Target: a minimum optical phonon frequency of 101.0 cm⁻¹ for Sc2SiGeO7 (Cm), within 1.0 cm⁻¹. The setting varied is pressure, and each run is carried out with PBE in VASP 6.6.1. Only the settings 0, 4, 8 and 12 GPa are available for runs in this workflow.

At 0 GPa, the initial run yields 97.2 cm⁻¹. With the first run at the limit of the range giving too low a value, the remaining settings all lie on one side of it. Of these, 8 GPa is taken next. The result is 111.3 cm⁻¹. A straight line through the last two runs reaches the target at about 2.2 GPa. The nearest available setting is 4 GPa, which gives 104.4 cm⁻¹. Neither 0 GPa nor 4 GPa gives a result within the tolerance, although the target of 101.0 cm⁻¹ lies between their values and no setting exists between them. The best available is 4 GPa with 104.4 cm⁻¹. By straight-line interpolation, the target would be reached at about 2.1 GPa.